The problem is to find which of 13 crystals of three elements has a Debye temperature of 186.16 K, within 20.00 K. The Debye temperature is calculated with PBEsol in the unnamed plane-wave code, for one candidate at a time.

For each candidate, the mean nearest-neighbour distance has already been calculated. The table gives these values.

| candidate | structure | mean nearest-neighbour distance (Å) |
|---|---|---|
| Al3Cu2Ru | P4/mmm | 2.5541 |
| In2Ni3Sb | P6/mmm | 2.5997 |
| Mg3ZnO4 | Cmmm | 2.1027 |
| ZrGe2O6 | P-31m | 1.9212 |
| AgInTe2 | I-42d | 2.7621 |
| AuSnAs | C2 | 2.5421 |
| ZrHfS4 | I-4m2 | 2.5104 |
| ZnCuO2 | P-4m2 | 1.9534 |
| ZnSnTe2 | Cm | 2.8005 |
| Th3YN4 | Pm-3m | 2.5358 |
| Be4Se3O | P-43m | 1.9319 |
| CdGeSe2 | P4/mmm | 2.7946 |
| MgPd2Pt5 | I4/mmm | 2.7413 |

Among crystals of three elements, a larger mean nearest-neighbour distance has mostly gone together with a lower Debye temperature in earlier results. We use this tendency to choose among the candidates. For ZrHfS4, the first candidate, the Debye temperature is found to be 309.62 K. As the result is too high, we proceed to MgPd2Pt5, whose mean nearest-neighbour distance of 2.7413 Å is larger. The calculation gives 312.92 K. The result for MgPd2Pt5 does not follow the expected tendency, moving away from the target. We conclude that the mean nearest-neighbour distance is not all that counts and carry on. Since the value is too high, the next candidate should have a larger mean nearest-neighbour distance. We choose ZnSnTe2 (2.8005 Å), which gives 193.50 K. The value is within the tolerance of the target, and this crystal is the one sought.